# Adjustment of share of N replaced by P for a prescribed density of BN (wurtzite)

For BN (wurtzite), the share of N replaced by P is to be found at which the density equals 3.509 g/cm³ to within 0.030 g/cm³. The question is answered by calculations with PET-OMAD-S, using UPET 0.3.1. No settings other than 0, 12.5, 50, 87.5 and 100 % were considered in the calculations.

The search is started at 12.5 %, where 3.390 g/cm³ is obtained. This is too low, and the direction cannot be told from one run, so a second run is made at 87.5 %, giving 3.056 g/cm³. The last step moved away from the target. A run at 0 %, on the other side, gives 3.507 g/cm³. The deviation from the target is within the tolerance. The search was therefore closed.